### Adjusting pressure to reach a target mean nearest-neighbour distance for GeSn5C4 (R3m)

At which pressure does the mean nearest-neighbour distance of GeSn5C4 (R3m) come to 2.173 Å within 0.004 Å? This was determined from a series of MACE-MPA-0 calculations performed with MACE 0.3.16. Runs are available at 0, 5, 10, 15 and 20 GPa and at no other settings.

At 0 GPa, the calculated value is 2.248 Å. Because pressure usually brings the atoms closer together, a result that is too high points towards 10 GPa. The calculation at that setting gives 2.202 Å. From the last two runs, a linear estimate puts the target at approximately 16.3 GPa. At 15 GPa, the closest available setting, the value is 2.184 Å. The last two values, joined by a straight line, point to about 18.1 GPa. Since 20 GPa is the closest available setting, it was used next and gives 2.166 Å. Between the neighbouring settings 15 GPa and 20 GPa the result passes through the target of 2.173 Å, but neither setting itself comes within the tolerance. The best available result is therefore that for 20 GPa, 2.166 Å. On a linear interpolation, the target corresponds to about 18.1 GPa.

The runs discussed in this section are tabulated below in order of execution.

```
pressure (GPa)  mean nearest-neighbour distance (Å)
0                                             2.248
10                                            2.202
15                                            2.184
20                                            2.166
```